A screen of crystals with the zinc-blende structure for a chosen minimum direct gap

Among 12 crystals with the zinc-blende structure, we look for a minimum direct gap of 4.9 eV, allowing a tolerance of 0.2 eV. The minimum direct gap is computed with PBE0@PBE in GPAW, one candidate at a time. Relaxation of the crystal structures had been carried out earlier, with LDA. The table below lists the known mean atomic mass of every candidate.

```
candidate,mean atomic mass (u)
GaN,42
MgTe,76
SiC,20
InP,73
AlP,29
MgO,20
GaSb,96
MgS,28
ZnS,49
ZnO,41
AlSb,74
BP,21
```

For crystals with the zinc-blende structure, earlier results indicate that the minimum direct gap is mostly smaller when the mean atomic mass is higher. The search makes use of this.

1. A first calculation for MgO yields 6.1 eV.
2. This is too high, so a crystal with a higher mean atomic mass comes next: ZnO, whose mean atomic mass is 41 u. It gives 3.2 eV.
3. The last two results define a straight line that reaches the target at a mean atomic mass of about 29 u. The nearest candidate still available is AlP, with 29 u, and its result is 5.0 eV.

This value agrees with the target of 4.9 eV within the tolerance, so this crystal is the one looked for.